# Finding a target minimum direct gap in crystals that contain aluminium

Among 11 crystals that contain aluminium, we look for a minimum direct gap of 1.82 eV within 0.20 eV. Candidates are run one after another, with AM05 in Quantum ESPRESSO. Before the calculations, the structures were relaxed with PBEsol.

The mean atomic mass of each candidate is already known:

| candidate | structure | mean atomic mass (u) |
|---|---|---|
| Al2Ga2GeO8 | C2/m | 30 |
| Al6GaN7 | R3m | 24 |
| Al2Ga2InAs5 | R3m | 68 |
| CaAlPbBiO6 | F-43m | 58 |
| Al4InN5 | R3m | 29 |
| Al2GaInN4 | P-42m | 37 |
| Al4Sb3As | P-4m2 | 69 |
| ScAlInN3 | P3m1 | 38 |
| Y3AlO6 | R3 | 39 |
| AlHO2 | Pnma | 15 |
| AlGa4P5 | R3m | 46 |

Earlier results for crystals that contain aluminium show that a higher mean atomic mass mostly goes with a smaller minimum direct gap. This guides the choice.

The search begins with CaAlPbBiO6. The result is 0.33 eV.

That falls short. A lower mean atomic mass should help, so we take AlGa4P5 with 46 u. It yields 1.75 eV.

This crystal fits, and the search is done after two runs.